The task is to find, among 12 crystals of space group P4/nmm, a crystal with a minimum direct gap of 1.451 eV, to within 0.100 eV. Each candidate is calculated separately with HSE06 in VASP 6.6.1. A different method, r2SCAN+rVV10, was used to relax the structures first.

Each candidate comes with a known mean atomic mass, as listed here.

\begin{tabular}{lr}
\hline
candidate & mean atomic mass (u) \\
\hline
PbO & 111.6 \\
PbIF & 117.7 \\
ZnSe & 72.2 \\
PbS & 119.6 \\
BaO & 76.7 \\
SnPbF4 & 67.0 \\
GeO & 44.3 \\
SrO & 51.8 \\
SnPbBr4 & 107.6 \\
AgPbBrO & 102.7 \\
PbSe & 143.1 \\
Cd2SeS & 84.0 \\
\hline
\end{tabular}

Earlier results for crystals of space group P4/nmm show that those with a higher mean atomic mass mostly have a smaller minimum direct gap. We use this to guide the choice.

1. We start the search with GeO and obtain 2.717 eV.
2. We are above the target, so the next crystal should have a higher mean atomic mass. ZnSe fits, with 72.2 u, and gives 2.750 eV.
3. For ZnSe the value went the wrong way, although the rule of thumb said otherwise. The mean atomic mass alone does not decide the outcome, and we continue. We are above the target, so the next crystal should have a higher mean atomic mass. SnPbBr4 fits, with 107.6 u, and gives 2.440 eV.
4. That is too high, so next we pick a crystal with a higher mean atomic mass: PbS, at 119.6 u. It gives 1.406 eV.

That value is near enough to the target, and we stop here with this crystal.